# A screen of crystals that contain gallium by Young's modulus

Using SevenNet-0 in SevenNet 0.13.0, we calculate the Young's modulus of 13 crystals that contain gallium one by one until one reaches 25 GPa, within 6 GPa. For each candidate, the mean nearest-neighbour distance is already known from previous calculations:

```
candidate           mean nearest-neighbour distance (Å)
GaInAsN (R3m)                                    2.2651
V4GaTe8 (F-43m)                                  2.6820
Ga3InSb4 (Amm2)                                  2.7220
Ga3InSb2P2 (Cm)                                  2.4897
GaInBAs3 (P3m1)                                  2.3409
AlGa3In6P10 (C2)                                 2.4821
AlGa4P2N3 (Cm)                                   2.0465
ScGaCuC2 (P-4m2)                                 2.2147
Sc4GaN5 (Immm)                                   2.2040
Gd2GaAu2As (P-6m2)                               2.8080
NbGaO4 (P2/c)                                    1.9444
Li2VGaO4 (P2/m)                                  2.0641
LuGaAg2O4 (C2/m)                                 2.0798
```

Earlier data on crystals that contain gallium show a tendency that helps here. Those with a larger mean nearest-neighbour distance mostly have a lower Young's modulus, and the next candidate is chosen accordingly.

We begin with ScGaCuC2. Its Young's modulus comes out as 107 GPa. Since the result lies above the target, we turn to a crystal with a larger mean nearest-neighbour distance. This is Ga3InSb2P2, at 2.4897 Å, and it gives 49 GPa. Joining the last two results by a straight line, the target falls at a mean nearest-neighbour distance of roughly 2.6035 Å. Among those left, V4GaTe8 with 2.6820 Å is nearest, and its result is 26 GPa. This crystal is the one that was looked for, so the search ends here.